Among 9 crystals of space group P-43m, a crystal with a lattice parameter a of 6.5861 Å, within 0.0500 Å, was sought by calculating the lattice parameter a of one candidate after another with RPBE in SIESTA 5.4.2.

The candidates are listed below together with their known mean atomic masses.

| candidate | mean atomic mass (u) |
|---|---|
| In4AsN3 | 72.03 |
| SiSn3C4 | 54.03 |
| Zr4Co4BiSb3 | 97.91 |
| Hg4TeSe3 | 145.86 |
| In4Sb3As | 112.44 |
| Hg4Te3Se | 158.02 |
| In4AsP3 | 78.39 |
| Zr4Co4Sb3As | 86.74 |
| Ga3InSb4 | 101.38 |

The choice was guided by earlier results for crystals of space group P-43m, in which a higher mean atomic mass usually accompanied a larger lattice parameter a.

A calculation for In4AsP3, the first candidate, yields 6.0920 Å.

Too low a value calls for a higher mean atomic mass, so Ga3InSb4, with 101.38 u, follows and gives 6.4306 Å.

The straight line connecting the two most recent results reaches the target at a mean atomic mass of about 111.94 u, so In4Sb3As, with 112.44 u, is calculated next. It gives 6.6169 Å.

Its result meets the target of 6.5861 Å within the tolerance, which identifies it as the crystal sought.